Finding the thickness of a film with (110) faces that gives CdO (zinc blende) a set electron affinity

Using PBE in ABINIT 10.8.3, we searched for the thickness of a film with (110) faces giving an electron affinity of 4.77 eV for CdO (zinc blende), to within 0.02 eV. Runs were possible only at 5.5, 7.3, 9.1 and 10.9 Å.

The first run, at 7.3 Å, gave 5.06 eV.

The value was above the target, and the direction was not yet known, so we tried 5.5 Å next. This gave 4.76 eV. This met the target of 4.77 eV within the tolerance after two runs in total.